PBE calculations in CP2K, done one candidate at a time, are used to find which of 11 crystals of space group I-4 that contain sulfur has a band gap within 0.100 eV of 1.224 eV. The table gives the known mean atomic mass of every candidate.

| candidate | mean atomic mass (u) |
|---|---|
| Li2AlInS4 | 35 |
| ZnGa2S4 | 48 |
| SiGeS4 | 38 |
| ZnHgSiS4 | 60 |
| YPS4 | 41 |
| InPS4 | 46 |
| AlGaAg2S4 | 55 |
| VCrS4 | 39 |
| Cu2ZnSnS4 | 55 |
| LiZnPS4 | 33 |
| AuPS4 | 59 |

Earlier results for crystals of space group I-4 that contain sulfur show that those with a higher mean atomic mass mostly have a smaller band gap, and we use this to guide the choice.

SiGeS4 is the first candidate. Its result is 2.180 eV. The result is too high. Going to a higher mean atomic mass leads us to InPS4 (mean atomic mass 46 u), with a result of 2.196 eV. This goes against the rule: InPS4 is further from the target, not closer. The mean atomic mass evidently does not decide everything, and the search goes on. Since the result is above the target, the next candidate should have a higher mean atomic mass. We choose AlGaAg2S4 (55 u), which gives 1.291 eV. The result is within the tolerance, so this is the crystal we were looking for.